# Control of the volume per atom of Sb2Se3 (Pnma) by the strain along [001] under uniaxial stress

We ask at which strain along [001] under uniaxial stress the volume per atom of Sb2Se3 (Pnma) reaches 27.20 Å³ within 0.02 Å³, and answer this with MACE-MPA-0+D3(BJ) calculations in MACE. We compute this quantity only at -2, -1, 0, +1 and +2 %.

The search begins at 0 %, which yields 27.38 Å³. So far the value is too high. The known trend that stretching a crystal usually gives it more volume points toward -1 %, and the run there produces 27.28 Å³. From a linear estimate, the target lies at about -1.8 %. The nearest setting we can use is -2 %, and it yields 27.19 Å³. This run satisfies the tolerance and completes the search.

We summarize all of these runs below, in the order in which they were made.

| strain (%) | volume per atom (Å³) |
|---|---|
| 0 | 27.38 |
| -1 | 27.28 |
| -2 | 27.19 |